# Using the strain along [100] under uniaxial stress to bring the transverse strain of Ge4TeSeS2 (Pm) to a wanted value

Suppose we need Ge4TeSeS2 (Pm) with a transverse strain of 0.62 %, within 0.06 %. Which strain along [100] under uniaxial stress achieves this? Calculations with rev-vdW-DF2 in VASP will tell. Calculations are available only at the following settings: -2, -1, +1 and +2 %.

A first calculation at -1 % returns 0.31 %.
So far the result is too low. We know that a crystal that is stretched in one direction usually shrinks across it. Following that, the next run uses -2 % and yields 0.65 %.
Here the result meets the target within the tolerance, and the search is complete after two runs.
An interpolated estimate for exactly 0.62 % is about -1.91 %.